## Target band gap of Mg2PBr (R3m): scan over biaxial strain in the (11-20) plane

The band gap of Mg2PBr (R3m) was to be brought to 0.292 eV, within 0.008 eV, by choice of the biaxial strain in the (11-20) plane. The runs used PBE in VASP. Only the settings -3, -2, -1 and 0 % were available for the runs.

A first run at 0 % gave 0.439 eV. After the first run at an extreme setting gave a value that was too high, the search was limited to settings on one side. The result for -2 % was 0.336 eV. A straight line through the last two runs reached the target at about -2.9 %. The nearest setting available, -3 %, gave 0.289 eV. With this the target was reached within the tolerance. The search took three runs in total.